Setting the minimum direct gap of SiSn3O8 (Cmmm) by varying the biaxial strain in the (100) plane

We determine the biaxial strain in the (100) plane at which SiSn3O8 (Cmmm) has a minimum direct gap of 0.930 eV. The tolerance is 0.030 eV. Calculations use PBE as implemented in GPAW. Calculations are available only at 0, +1, +2 and +3 %.

At 0 %, the first calculation yields 1.108 eV. At the edge of the available range, the first setting gives a value above the target. The search is thus restricted to one side. Setting +1 % is tried next and yields 0.942 eV. This is within the tolerance, so no further run is needed.